This section determines the biaxial strain in the (001) plane at which Ti2SiGe (Pmmm) attains a volume per atom of 14.72 Å³, with a tolerance of 0.01 Å³. All runs use PBEsol in GPAW. The available runs are limited to -1.5, -1, -0.5 and 0 %.

Starting at 0 %, we obtain 14.89 Å³. The value so far is too high. It is known that stretching a crystal usually gives it more volume. The next setting is therefore −1 %, on the side this points to. It gives 14.79 Å³. The last two runs define a straight line. It meets the target at roughly −1.70 %, so the next run is at −1.5 %. The value is 14.73 Å³. This meets the target of 14.72 Å³ within the tolerance. The search stops after three runs.